The question here is at which pressure the lattice parameter b of Nb6P5C (P2/m) reaches 3.376 Å, within 0.003 Å. Calculations with PBEsol in VASP are used to answer it. Only the settings 0, 3, 6 and 9 GPa can be used for the calculations.

Starting at 0 GPa, the calculation gives 3.409 Å. With the result too high, the choice of the next setting follows from the fact that pressure usually shortens the lattice parameters. Running 3 GPa gives 3.391 Å. From the last two runs, a linear estimate places the target near 5.5 GPa. The run at 6 GPa, the nearest available setting, gives 3.374 Å. That is within the accepted range of the target, so the search finishes here.

The following table gives each run in turn, in the same order as the calculations were done.

```
pressure (GPa),b (Å)
0,3.409
3,3.391
6,3.374
```